We want a crystal with a volume per atom of 23.08 Å³, give or take 0.70 Å³, from a set of 13 crystals of space group R-3c. Each candidate gets its own PBE calculation in VASP 6.6.1. The mean atomic mass of each candidate is known in advance and listed here.

```
candidate  mean atomic mass (u)
Sc3Si2                    38.21
Sn2Sb3                   120.54
Ga2As3                    72.84
Pb2Cl3                   104.15
SiS3                      31.07
Sn3H2                     71.63
Bi2Br3                   131.53
Si2As3                    56.19
Ga2O3                     37.49
NaAsTe3                   96.14
Ga3I2                     92.59
Bi3P2                    137.78
In3As2                    98.86
```

In earlier results for crystals of space group R-3c, the volume per atom was mostly larger where the mean atomic mass was higher. This helps decide which candidate to try.

The first candidate is Sn3H2. Its volume per atom comes out at 19.85 Å³. Since the result is too low, we turn to Ga3I2, which has a higher mean atomic mass (92.59 u). It gives 44.07 Å³. By a linear estimate, the target needs a mean atomic mass of about 74.43 u. Among the remaining crystals, Ga2As3 is closest at 72.84 u. Its result is 23.11 Å³. That matches 23.08 Å³ within the tolerance, so this is our crystal.